Candidates: 13 crystals of space group R3m. The mean nearest-neighbour distance of each is calculated in turn with PET-MAD-S 1.6 in UPET until one reaches 2.458 Å within 0.040 Å. Each candidate's mean atomic mass is available in advance, as listed:

```
candidate    mean atomic mass (u)
Ga4InSb4As                     96
TlAuP2                        116
InAgSe2                        95
Cd2TeSe                       108
MgGeN2                         31
Ga2Sb3AsP4                     70
Hf4SeS7                        85
AlInBi2                       140
Mg2ZnCd4Se7                    80
TiTa2NbC4                      69
AgBiTe2                       143
Ga4InSb3As2                    91
Al2O3                          20
```

Within crystals of space group R3m, earlier results link a higher mean atomic mass to a larger mean nearest-neighbour distance in most cases. The selection relies on this.

The search starts with Ga4InSb4As, which gives 2.619 Å.

The result is above the target, so the next candidate has a lower mean atomic mass: Mg2ZnCd4Se7, at 80 u. It gives 2.577 Å.

A straight line through the last two results places the target at a mean atomic mass of about 35 u. Of the remaining candidates, MgGeN2 is nearest, at 31 u, and gives 1.873 Å.

By a linear estimate from the last two results, the target lies at a mean atomic mass near 72 u. Ga2Sb3AsP4, at 70 u, is the closest remaining candidate and gives 2.481 Å.

This crystal satisfies the requirement, so no further candidates are checked. Total: four runs.